Among 12 films with (010) faces that contain nitrogen, we look for an electron affinity of 2.90 eV within 0.10 eV, calculating one candidate after another with HSE06@PBE in GPAW. All crystals entered the calculations in structures previously relaxed with PBEsol.

The table lists the band gap for each candidate, taken from earlier calculations.

```
candidate       crystal structure                     film  band gap (eV)
KCSN(010)                    Pbcm                    9.9 Å          5.338
Al2GaN3(010)                    –  14 Å, Al at the surface          3.612
MgSiN2(010)                Pna2_1                   12.9 Å          4.312
GaInN2(010)                    Cm                   10.1 Å          1.810
ZnSiN2(010)                Pna2_1                   15.6 Å          4.105
InAlN2(010)                Pmc2_1                    5.8 Å          2.269
B4PN3(010)                     Cm                    5.4 Å          3.830
ZnGeN2(010)                P2_1/c                    9.6 Å          2.895
AlIn2N3(010)                 Imm2                   10.2 Å          1.635
CsCNO(010)                   Pnma                    9.6 Å          5.612
Sr2CN2Cl2(010)               C2/m                    4.2 Å          4.312
GeSnN2(010)                  Ima2                    3.8 Å          1.725
```

Earlier results for films with (010) faces that contain nitrogen show that those with a larger band gap mostly have a smaller electron affinity. This guides the choice of candidates.

First, GeSnN2(010): the result is 3.73 eV. This is too high, so the next candidate has a larger band gap: InAlN2(010), with 2.269 eV. It gives 3.79 eV. With InAlN2(010), the result moved away from the target despite its band gap. The band gap is therefore not all that counts, and we continue. To bring the value down, the next candidate has a larger band gap. This is Al2GaN3(010) at 3.612 eV, giving 2.94 eV. With this, the crystal that was looked for is found.